Using PBE in the unnamed plane-wave code, runs at several settings of the strain along [11-20] under uniaxial stress are made until the mean nearest-neighbour distance of TaNb6C7 (R-3m) lies within 0.0005 Å of 2.2357 Å. Calculations are available only at 0, +1, +2 and +3 %.

We start at +2 %, which gives 2.2320 Å. The value is below the target. Since a single run gives no direction, a second run follows at +3 %, with 2.2293 Å.

Drawing a straight line through the last two results gives about +0.6 % for the target. We use +1 %, the nearest available setting, and obtain 2.2354 Å. This meets the target of 2.2357 Å within the tolerance, and no further runs are needed.